Among 11 crystals of space group R3m, we seek one whose effective hole mass is 0.450 mₑ, to within 0.010 mₑ. Each candidate is calculated in turn with PBE+D3, using Quantum ESPRESSO. Before these calculations, the structures were relaxed with a different method, PBEsol.

The table below lists the band gap of the candidates, as obtained in earlier calculations.

| candidate | band gap (eV) |
|---|---|
| Cd5SeS4 | 0.75 |
| Zn3Cd2Se2S3 | 0.85 |
| GaAlP2 | 1.59 |
| Al3In4As4P3 | 0.50 |
| Zn3Be2Se2S3 | 2.11 |
| AlBP2 | 0.47 |
| AlInP2 | 1.39 |
| SiC | 1.97 |
| Al2AsP | 1.38 |
| NaAgBrCl | 2.27 |
| Al2GaIn2N5 | 0.76 |

The choice is guided by a tendency seen in earlier results for crystals of space group R3m: a larger band gap mostly goes with a larger effective hole mass.

The search starts at Cd5SeS4, whose calculated effective hole mass is 0.320 mₑ. Too low a value calls for a larger band gap. The next candidate is Al2GaIn2N5, at 0.76 eV, and it yields 0.449 mₑ. The result matches the target of 0.450 mₑ within the tolerance, so this is the crystal we were looking for.